Finding a crystal with a given ionisation energy among films with (010) faces that contain nitrogen

Which of 11 films with (010) faces that contain nitrogen has an ionisation energy of 3.964 eV, within 0.080 eV? We calculate the ionisation energy for one candidate at a time, with PBEsol in Quantum ESPRESSO.

We already know the band gap of every candidate from earlier calculations. Here they are.

<table>
<tr><th>candidate</th><th>crystal structure</th><th>film</th><th>band gap (eV)</th></tr>
<tr><td>Sc2AlIn2N5(010)</td><td>Imm2</td><td>6.8 Å</td><td>1.0</td></tr>
<tr><td>Sc3Al2N5(010)</td><td>Immm</td><td>6.6 Å</td><td>0.9</td></tr>
<tr><td>ZnGeN2(010)</td><td>P2_1/c</td><td>12.7 Å</td><td>1.5</td></tr>
<tr><td>Ga2AsN(010)</td><td>Cm</td><td>10.7 Å</td><td>1.3</td></tr>
<tr><td>GaInN2(010)</td><td>–</td><td>12 Å, In at the surface</td><td>0.5</td></tr>
<tr><td>MgGeN2(010)</td><td>Pna2_1</td><td>13.3 Å</td><td>2.2</td></tr>
<tr><td>Ga3AlN4(010)</td><td>Cm</td><td>4.7 Å</td><td>1.5</td></tr>
<tr><td>Al3Ga2InN6(010)</td><td>Cm</td><td>4.8 Å</td><td>1.5</td></tr>
<tr><td>Sc2GaN3(010)</td><td>Immm</td><td>8.9 Å</td><td>0.9</td></tr>
<tr><td>TaNO(010)</td><td>P2_1/c</td><td>10.1 Å</td><td>0.7</td></tr>
<tr><td>ScAl2InN4(010)</td><td>–</td><td>12 Å, Sc at the surface</td><td>1.3</td></tr>
</table>

For films with (010) faces that contain nitrogen, earlier results link the two properties: when the band gap is larger, the ionisation energy is mostly higher. We choose candidates with this in mind.

TaNO(010) goes first. It gives 3.192 eV. Too low. Sc2AlIn2N5(010) has a larger band gap, 1.0 eV. Its result is 4.202 eV. Above the target. Next comes Sc3Al2N5(010), with a smaller band gap of 0.9 eV. It gives 3.927 eV. This is within the tolerance of the target, and the search stops after three runs.